Selection of crystals of space group Pm by density

Among 10 crystals of space group Pm, one is sought whose density equals 3.13 g/cm³, to within 0.30 g/cm³. Candidates are calculated one after another with r2SCAN, using the unnamed code. The candidates and their known values of the mean atomic mass are presented in the following table.

| candidate | mean atomic mass (u) |
|---|---|
| Ti4CoNi3Si4 | 44.9 |
| Si7Sn | 39.4 |
| Sc4GaInN6 | 37.4 |
| Ni2CuAg3Sn2 | 92.7 |
| NiPdPt2Si4 | 83.5 |
| Si2Ge3SnPbC | 76.5 |
| TiNb3Ru5Mo | 92.8 |
| Sc3Al5N8 | 23.9 |
| Ni4Si3Ge | 49.0 |
| Ta4Nb3MoC6 | 83.6 |

In crystals of space group Pm, a higher mean atomic mass has usually been associated with a higher density. This observation, limited to crystals of space group Pm, guides the order in which candidates are examined.

The first candidate is Ni4Si3Ge, and its density comes out at 6.64 g/cm³.

Because this value is above the target, the next calculation concerns Sc3Al5N8, whose mean atomic mass is lower, at 23.9 u. It returns 3.37 g/cm³.

The value lies within the tolerance of the target, and the crystal sought has been identified after two runs.